## How the biaxial strain in the (100) plane controls the volume per atom of TaNbN2 (Pmm2)

For TaNbN2 (Pmm2), where does the volume per atom hit 10.71 Å³, to within 0.03 Å³, as we vary the biaxial strain in the (100) plane? We find out with PBE in VASP. Now, runs can be done at -1.2, 0, +1.2 and +2.4 %, but not at any other setting.

Our opening run at 0 % yields 10.94 Å³.

What we have so far is too high. Physics helps here: stretching a crystal usually gives it more volume. Following that, the next setting is -1.2 %, and it gives 10.72 Å³.

That result is within the tolerance, and the search ends.